**Selecting films that contain tellurium by electron affinity**

We calculate the electron affinity of 11 films that contain tellurium one after the other with HSE06 in VASP, until a value lies within 0.03 eV of 3.15 eV. Lattice parameters and atomic positions were fixed at the values from a PBEsol relaxation. The candidates and their band gaps, as obtained in earlier calculations, are as follows.

```
candidate         crystal structure                    film  band gap (eV)
Ge3SnTe4(010)                    Cm                  10.6 Å            0.7
Ge3Te2S(010)                     Cm                   4.0 Å            1.2
GeSnTeSe(010)                    Cm                  10.4 Å            0.8
TeO2(101)                  P4_12_12                  12.2 Å            3.7
GeSn4Te2S3(010)                 R3m                   8.3 Å            1.2
Sn2TeS(11-20)                  R-3m                   4.3 Å            1.6
MgZnHgTe3(11-20)               P3m1                   6.7 Å            2.3
CdHg2Te2S(010)                    –  14 Å, S at the surface            0.8
Ge2BiSbTe5(010)                  Cm                   6.1 Å            0.9
Ga2Cu2Te3Se(110)                  –  8 Å, Se at the surface            1.7
Ge2SnTe2Se(010)                  Cm                   8.3 Å            0.7
```

Earlier results for films that contain tellurium show that those with a larger band gap mostly have a smaller electron affinity. This guides the choice of candidates.

First, GeSn4Te2S3(010) is calculated. Its electron affinity is 3.58 eV. Too high. Next is MgZnHgTe3(11-20), whose band gap is larger at 2.3 eV. Result: 3.42 eV. Above target, so the search moves to TeO2(101), with a larger band gap (3.7 eV), and obtains 3.16 eV. This crystal fits the requirement within the tolerance, which completes the search after three runs.